Runs with PBE in VASP 6.6.1 determine the strain along [1-100] under uniaxial stress at which Si2Ge3Sn7 (P3m1) has a mean nearest-neighbour distance of 2.6314 Å, within 0.0005 Å. Runs are possible at -2.4, -1.6, -0.8 and 0 % only.

The initial setting is 0 %, and the result is 2.6323 Å. The current value is too high. It is known that stretching a crystal usually moves its atoms apart. This points the search to -1.6 %, and the run there gives 2.6266 Å. The target lies between the results at -1.6 % and 0 %, so the next run uses -0.8 %, which lies between them. It gives 2.6311 Å. This result is close enough to 2.6314 Å, and the search ends after three runs.